The strain along [001] under uniaxial stress at which the birefringence of ZnS (zinc blende) comes to -0.0206, within 0.0020, is sought. Calculations were performed with r2SCAN in the unnamed plane-wave code. No settings other than -2, -1, 0, +1 and +2 % were considered in the calculations.

A first run is made at +1 %. It gives 0.0107. As the value is too high and a single run gives no direction, a further run at 0 % is required. It gives 0.0000.

The target is estimated at about -1.9 % by a straight line through the two latest runs. The nearest setting that can be used is -2 %, and it gives -0.0219. The target -0.0206 is thereby reached within the tolerance, and no further runs were made.